This section determines the biaxial strain in the (001) plane for which the mean nearest-neighbour distance of GaAs (zinc blende) is 2.4924 Å within 0.0010 Å. All runs use GFN1-xTB in tblite 0.8.0. Runs are available at -1.5, -0.75, 0, +0.75 and +1.5 % and at no intermediate or further settings.

Starting at 0 %, the calculated value is 2.5011 Å. The result so far is too high. Since stretching a crystal usually moves its atoms apart, the next run used -0.75 %, which gave 2.4949 Å. The direction was right, but a larger step is needed. At -1.5 %, the result is 2.4887 Å. No available setting meets the target. The neighbouring settings -1.5 % and -0.75 % give results on either side of 2.4924 Å, both outside the tolerance. -0.75 % comes closest with 2.4949 Å, and linear interpolation places the target at about -1.05 %.